Here the goal is a band gap of 0.574 eV for MgHgH3F (Amm2), within 0.005 eV, and the setting to vary is pressure. All runs use PW91 in SIESTA. Runs were only possible at 0, 2, 4 and 8 GPa, so the answer is limited to those points.

First try: 0 GPa, which gives 0.559 eV. With the first run at the end of the range already too low, the search could only move one way. Running 2 GPa gave 0.577 eV. With that, the target is met within tolerance and no further runs are needed.